### Search for a wanted effective electron mass among crystals of four elements

This memo describes a search among 11 crystals of four elements for a crystal whose effective electron mass is 0.61 mₑ, within 0.04 mₑ. Each candidate is calculated in turn with PBEsol in VASP. For each candidate, the band gap has been calculated before. These values are collected in the table below.

```json
[
  {"candidate": "AlGa2As2P", "structure": "P1", "band gap (eV)": 1.19},
  {"candidate": "ScAl6GaN8", "structure": "Pm", "band gap (eV)": 3.61},
  {"candidate": "Zn3PbTe2Se2", "structure": "Cm", "band gap (eV)": 0.77},
  {"candidate": "Ca2NbBiO6", "structure": "I4/m", "band gap (eV)": 1.99},
  {"candidate": "Zn3Hg2SeS4", "structure": "Imm2", "band gap (eV)": 0.46},
  {"candidate": "GaInTeS2", "structure": "Cc", "band gap (eV)": 1.60},
  {"candidate": "Sr3ZrTi2O9", "structure": "P4/mmm", "band gap (eV)": 1.77},
  {"candidate": "ScGaB2N4", "structure": "P-42m", "band gap (eV)": 2.23},
  {"candidate": "Al3Ga2In2As7", "structure": "I-4m2", "band gap (eV)": 0.69},
  {"candidate": "KYMgH6", "structure": "P3m1", "band gap (eV)": 1.72},
  {"candidate": "LaScTa2O8", "structure": "P2", "band gap (eV)": 3.89}
]
```

For crystals of four elements, earlier results indicate that the effective electron mass is mostly larger where the band gap is larger. The choice of candidates follows this trend.

Starting with AlGa2As2P, the calculated effective electron mass is 0.10 mₑ.

The result is below the target. We therefore move to a crystal with a larger band gap, namely Ca2NbBiO6 (1.99 eV), which gives 0.62 mₑ.

With this result, the search for a crystal near 0.61 mₑ is complete.